Here we search for a density of 2.42 g/cm³, within 0.40 g/cm³, among 9 crystals of space group P6/mmm that contain silicon. Candidates are calculated one at a time with PET-OMAD-S in UPET. The table below lists the mean atomic mass of each candidate, which is already known.

```
candidate	mean atomic mass (u)
LaZn3Si2	65.20
BaHfIr6Si4	131.79
LaMg3Si2	44.67
LaAg3Si2	86.45
CaSi2	32.08
LaRe3Si2	125.62
SrSi2	47.93
Si2Sn	58.29
BaSi2	64.50
```

To choose the next candidate, we use a trend seen in earlier results for crystals of space group P6/mmm that contain silicon: those with a higher mean atomic mass mostly have a higher density. First we calculate BaSi2 and obtain 4.39 g/cm³. We need a lower result, which points to a lower mean atomic mass. SrSi2, with 47.93 u, gives 3.60 g/cm³. That is too high, so the next candidate should have a lower mean atomic mass: CaSi2, with 32.08 u. It gives 2.69 g/cm³. This is within the tolerance, so this crystal is the one we were looking for.